Among 10 crystals that contain phosphorus, I looked for one with an elastic constant C44 of 43.4 GPa, within 1.0 GPa, calculating one at a time with r2SCAN+rVV10 in VASP 6.6.1.

Here is the volume per atom for each candidate, taken from earlier calculations:

| candidate | structure | volume per atom (Å³) |
|---|---|---|
| GaIn3P4 | P-43m | 24.0 |
| Ca3PN | Pm-3m | 20.7 |
| InP | wurtzite | 25.5 |
| In3As2P | I-4m2 | 27.3 |
| In4AsP3 | P-43m | 26.1 |
| Al3AsP2 | P3m1 | 21.1 |
| Ga3As2P | I-4m2 | 21.7 |
| Al3As2P | I-4m2 | 21.9 |
| BPO4 | I-4 | 10.3 |
| In3AsP2 | P3m1 | 26.3 |

For crystals that contain phosphorus, previous results suggest that the volume per atom and the elastic constant C44 mostly move in opposite directions. Candidates with a larger volume per atom should therefore have a lower elastic constant C44, and I chose on that basis. The first candidate was In3As2P, and its elastic constant C44 came out as 40.3 GPa. That is too low, so the next candidate needed a smaller volume per atom: In3AsP2, with 26.3 Å³. It gave 28.1 GPa. With In3AsP2, the value went the wrong way despite the rule of thumb. The volume per atom evidently isn't the whole story. With the result too low, Al3AsP2 came next because of its smaller volume per atom (21.1 Å³). It gave 43.4 GPa. Since this is within the tolerance, this crystal is the answer, found after three runs.